**Thickness of a film with (10-10) faces and the mean nearest-neighbour distance of Co (hcp)**

For Co (hcp), the thickness of a film with (10-10) faces is varied until the mean nearest-neighbour distance reaches 2.4564 Å, within 0.0010 Å. Each value comes from MEAM in LAMMPS. Only the settings 6.5, 8.6, 10.8 and 13 Å are available for runs.

The first run, at 6.5 Å, gives 2.4441 Å.

8.6 Å is tried next and gives 2.4562 Å. It was the only direction left, because the first run used an extreme setting and its value was too low.

This is within the tolerance, so the search ends.